The task is to find the biaxial strain in the (11-20) plane at which GaSe (P-6m2) has a strain normal to the plane of 0.83 %, within 0.08 %, using PET-MAD-S 1.6+D3(BJ) in UPET. Calculations are available only at the following settings: -2, -1, +1 and +2 %.

A first run is made at -1 %. It gives 0.37 %. Because a crystal that is stretched in a plane usually gets thinner across it and the value so far is too low, -2 % is the setting to try next. It gives 0.85 %. With this value inside the tolerance, the search is complete after two runs.